This search asks which pressure gives CaZrPd4Bi2 (R-3m) a lattice parameter a of 4.775 Å, with a tolerance of 0.010 Å. The answer comes from a series of calculations with PET-OMat-S in UPET. Only 0, 2, 4 and 8 GPa are available as settings for the runs, and any answer must be chosen from among them.

At 0 GPa, the starting point of the search, the result is 4.861 Å. Since the result so far is too high and since pressure usually shortens the lattice parameters, the sensible next step is 4 GPa. Running it gives 4.806 Å. If we draw a straight line through the two most recent results, it meets the target near 6.3 GPa. We therefore run at 8 GPa, the closest available setting, and get 4.754 Å. No setting hits the target 4.775 Å within the tolerance. It lies between the results for 4 GPa and 8 GPa, two neighbouring settings, and 8 GPa is the nearer of them, with 4.754 Å. A straight line between those two results would meet the target at about 6.4 GPa.

The table below lists every run described above, in the order in which we carried them out.

\begin{tabular}{lr}
\hline
pressure (GPa) & a (Å) \\
\hline
0 & 4.861 \\
4 & 4.806 \\
8 & 4.754 \\
\hline
\end{tabular}